# Searching films that contain ruthenium for a target net spin moment per atom

The aim is to find, among 11 films that contain ruthenium, one with a net spin moment per atom of 0.829 μB, within 0.030 μB. Candidates are calculated one by one with PBEsol in the unnamed plane-wave code.

For each candidate, the density of states near the Fermi level from earlier calculations is as follows:

| candidate | crystal structure | film | DOS within 0.2 eV of the Fermi level (states/eV per atom) |
|---|---|---|---|
| FeRu4(10-10) | – | 12 Å, Fe at the surface | 1.119 |
| CoNiRu(100) | P2_1/m | 8.7 Å | 1.583 |
| Zn2CdRu(100) | – | 7 Å, Cd at the surface | 0.612 |
| Co3Ru3Si3Ge2Sn(100) | – | 14 Å, Sn at the surface | 0.567 |
| CoRuSiGe(100) | P2_1 | 9.2 Å | 0.528 |
| Ni5Pd3Ru2(110) | – | 9 Å, Ru at the surface | 1.410 |
| Al6CoNiRu4(010) | Cmmm | 6.2 Å | 0.754 |
| Ni4Pt3Ru2(001) | – | 12 Å, Ru at the surface | 1.687 |
| Fe2NiRu(110) | P4/mmm | 6.3 Å | 1.537 |
| Ta2CoRu(110) | P4/mmm | 6.4 Å | 0.820 |
| Co3IrRu2(10-10) | P-3m1 | 9.1 Å | 1.291 |

The choice draws on earlier results for films that contain ruthenium: there, a higher density of states near the Fermi level usually comes with a larger net spin moment per atom.

1. For FeRu4(10-10), the first candidate, the net spin moment per atom comes out as 0.450 μB.
2. The value falls short of the target, which points to a higher density of states near the Fermi level. Ni5Pd3Ru2(110), with 1.410 states/eV per atom, gives 0.812 μB.

This crystal fits the target, and no further candidates are needed.